### Dependence of the volume per atom of ZrSi5N8 (Pm) on biaxial strain in the (100) plane

This entry determines the biaxial strain in the (100) plane at which the volume per atom of ZrSi5N8 (Pm) reaches 11.701 Å³, within 0.020 Å³, using CHGNet 0.3.0 calculations in the chgnet package. Of all possible settings, only -2.4, -1.6, -0.8 and 0 % are covered by calculations.

A first calculation at 0 % returns 11.804 Å³. So far the result is too high, and stretching a crystal usually gives it more volume. The search therefore moves to -1.6 %, which gives 11.589 Å³. A straight line through the last two runs reaches the target at about -0.77 %. The nearest available setting is -0.8 %, which gives 11.698 Å³. With that, the result lies within the tolerance, and the search stops after three runs.